The task is to find, among 13 crystals of space group Pmmm, a crystal with a density of 5.0 g/cm³ give or take 0.3 g/cm³. We work through the candidates one by one, using MACE-MPA-0 in MACE. Here is the mean atomic mass of each candidate, known before the search begins.

| candidate | mean atomic mass (u) |
|---|---|
| ScTaB4 | 44.86 |
| Sn4TeSe2S | 99.06 |
| MgZnO2 | 30.42 |
| Fe3Co3Pt2 | 91.81 |
| BaSrTiNbO6 | 46.17 |
| HfSi3O8 | 32.56 |
| MgSnS2 | 51.78 |
| NiCuPd4Sn2 | 98.17 |
| Fe2Co3Pt3 | 109.22 |
| HfTi3Si4 | 54.30 |
| Zr2SiGe | 70.79 |
| ZrNbSi2 | 60.08 |
| Mn2PdPt | 102.84 |

Among crystals of space group Pmmm, a higher mean atomic mass usually goes with a higher density, according to earlier results. This helps us decide which candidate to try next.

1. The search opens with Fe2Co3Pt3, whose calculated density is 13.7 g/cm³.
2. The value lies above the target, so we turn to MgZnO2, whose mean atomic mass of 30.42 u is lower. It comes out at 5.1 g/cm³.

This is the crystal we were looking for.